I searched for the share of As replaced by P at which the formation energy of NbAsO4 (Pna2_1) comes to -2.147 eV/atom, with a tolerance of 0.004 eV/atom, running PBEsol in VASP. Runs are only possible at 0, 25, 50, 75 and 100 %, so I'll stick to those.

My first run was at 75 %, which gives -2.191 eV/atom.
That is too low, and one run doesn't tell me which way to go, so I made a second run at 25 %. It gives -2.146 eV/atom.
That meets the target within the tolerance, after two runs.